**Searching point defects in crystals that contain sulfur for a given change in volume per atom**

The task is to find, among 13 point defects in crystals that contain sulfur, one whose change in volume per atom is 2.81 % to within 0.30 %. Each candidate is calculated separately with PBE+D3(BJ) in GPAW. We begin from earlier calculations, which give the following distance to the site's neighbours for the candidates.

| candidate | crystal structure | defect | mean distance to neighbours (Å) |
|---|---|---|---|
| Sn2SeS3 | P3m1 | 8.33% I | 3.021 |
| HfNbS4 | P-3m1 | 25% Bi | 3.029 |
| MoS2 | P6_3/mmc | 6.25% P | 2.412 |
| TaWS4 | P-6m2 | Cl-doped, cell of 24 atoms | 2.538 |
| Ga4Se3S | Pm | Br-doped, cell of 32 atoms | 2.654 |
| TiS3 | P2_1/m | 8.33% Cl, +0.75% biaxial strain in the (001) plane | 2.533 |
| Sn2TeSeS2 | P3m1 | 12.5% Bi, −0.75% biaxial strain in the (0001) plane | 2.937 |
| SnS2 | CdI2 type | P-doped, cell of 27 atoms | 2.593 |
| TiSn3SeS7 | P3m1 | Bi-doped, cell of 36 atoms | 2.709 |
| W2Se3S | Pmn2_1 | 16.7% Sb | 2.822 |
| InS | P6_3/mmc | Pb-doped, cell of 32 atoms | 2.768 |
| Ti2Sn2Te3S5 | Pm | 20% Cl | 2.763 |
| CuBiSCl2 | Cmcm | 25% Br | 2.915 |

For point defects in crystals that contain sulfur, earlier results show that distance to the site's neighbours and change in volume per atom mostly rise together: a larger distance to the site's neighbours usually means a larger change in volume per atom. The choice follows from this.

1. For the first candidate, P-doped SnS2, the calculation gives −2.57 %.
2. Since the value is too low, we choose Sn2TeSeS2 with 12.5% Bi, whose distance to the site's neighbours is larger, at 2.937 Å. Its result is 1.31 %.
3. Too low. A larger distance to the site's neighbours should help, so the next candidate is HfNbS4 with 25% Bi, with a distance to the site's neighbours of 3.029 Å. It gives 8.72 %.
4. The result is above the target. We therefore turn to a crystal with a smaller distance to the site's neighbours, namely Sn2SeS3 with 8.33% I (3.021 Å), and obtain 4.58 %.

Across four runs, no crystal was found that meets the requirement. The reasoning is as follows: the rule and the results gathered so far point to a distance to the site's neighbours between 2.937 Å and 3.021 Å, but none of the candidates still untried has a value in that window. The closest result was obtained for Sn2TeSeS2 with 12.5% Bi, namely 1.31 %.